# Target volume per atom of Al5Cu3 (Pm) and the strain along [100] under uniaxial stress that yields it

For Al5Cu3 (Pm), we vary the strain along [100] under uniaxial stress until the volume per atom matches 15.120 Å³ within 0.010 Å³. All runs use EAM in LAMMPS. The available settings are limited to -1, 0, +1 and +2 %.

We start at 0 % and obtain 15.046 Å³.

We know that stretching a crystal usually gives it more volume. As the present value is too low, the search continues with +2 % and obtains 15.139 Å³.

Between 0 % and +2 %, where the target lies, we try +1 % and obtain 15.091 Å³.

None of the available settings gives a result within the tolerance. The results for the neighbours +1 % and +2 % enclose the target of 15.120 Å³, and +2 % lies nearest with 15.139 Å³. Interpolating linearly between them gives roughly +1.6 % for the target.